## Which of the crystals of four elements has the wanted bulk modulus

There are 10 crystals of four elements to choose from. The aim is a bulk modulus of 214.15 GPa, within 4.00 GPa. Candidates are calculated one after the other with PET-MAD-S 1.6 in UPET. Earlier calculations give the volume per atom of each candidate. The table lists them.

| candidate | volume per atom (Å³) |
|---|---|
| GaInAsN (Pm) | 18.813 |
| ScGa4In3N8 (P1) | 13.248 |
| AlInSbP (Cm) | 27.232 |
| ZnBePb2As4 (P1) | 25.080 |
| CuAuPd2Sn (P3m1) | 17.964 |
| Zr3HfTiN5 (Cm) | 11.581 |
| Al6Sb2AsP3 (Pm) | 23.665 |
| Al5BP2N4 (P3m1) | 12.087 |
| Li2GeSeS2 (Cc) | 21.407 |
| AlIn2SbP2 (Imm2) | 26.727 |

We use a rule from earlier results for crystals of four elements. In these crystals, the bulk modulus mostly falls as the volume per atom rises. So a larger volume per atom points to a lower bulk modulus.

Al6Sb2AsP3 is the first candidate. It gives a bulk modulus of 65.46 GPa. The value is too low. We therefore choose a crystal with a smaller volume per atom. That crystal is Zr3HfTiN5, with 11.581 Å³. It gives 213.40 GPa. This is within the tolerance of the target. This crystal is the one we were looking for.